**Selection among crystals of three elements by effective electron mass**

Problem: which of 11 crystals of three elements has an effective electron mass of 2.58 mₑ within 0.03 mₑ? The effective electron mass is calculated one candidate at a time with rev-vdW-DF2 in Quantum ESPRESSO. Earlier calculations give the following values of band gap for the candidates.

| candidate | structure | band gap (eV) |
|---|---|---|
| Ge3SnSe4 | Cc | 0.7 |
| Ge2Bi2Se5 | P-3m1 | 0.3 |
| MoH3F3 | R3m | 2.3 |
| Sb3As5Se12 | Pm | 0.4 |
| AlIn2Se3 | P1 | 0.7 |
| AlB4N5 | Cm | 2.0 |
| SiSnP2 | R3m | 0.5 |
| SnPb2I6 | P3m1 | 1.9 |
| ZnSn3O4 | R3m | 1.2 |
| ZrGeO3 | I4/m | 2.0 |
| SrSnO2 | P4mm | 1.1 |

The choice is guided by earlier results for crystals of three elements, in which a larger band gap was mostly accompanied by a larger effective electron mass.

Ge2Bi2Se5 is calculated first. Its effective electron mass is 0.14 mₑ. Too low. Next: MoH3F3, with a larger band gap (2.3 eV). Result: 2.58 mₑ. This crystal is the one sought, and the search ends after two runs.